Screening crystals of three elements by effective hole mass

Among 12 crystals of three elements, one with an effective hole mass of 1.7 mₑ to within 0.1 mₑ is sought. Each candidate in turn is calculated with PBE in SIESTA.

For each candidate the band gap is already known from earlier work of this kind and appears in the table that follows.

```
candidate          band gap (eV)
Mg2SeS (P4/mmm)            2.154
Mn2SO (R-3m)               0.608
Cd5HgTe6 (P3m1)            0.371
Zr2Si3C5 (R3m)             0.812
Ca3ZnO4 (Imm2)             2.199
SiCO4 (Cc)                 6.266
SrMgF4 (R-3m)              5.601
MgSiAs2 (Pna2_1)           1.494
Na3AsS4 (P-42_1c)          1.276
LuYF6 (P2/m)               7.153
Ga5AsP4 (I-4m2)            1.231
Na5Br4F (I4/mmm)           3.498
```

Earlier results for crystals of three elements show that those with a larger band gap mostly have a larger effective hole mass. This relation guides the choice among the candidates. First, Ga5AsP4 is calculated. Its effective hole mass comes out as 0.2 mₑ. The value falls short of the target, so the search moves to a larger band gap, taking Na5Br4F (3.498 eV). Its result is 1.7 mₑ. With this result the search is complete after two runs, and this crystal is the one sought.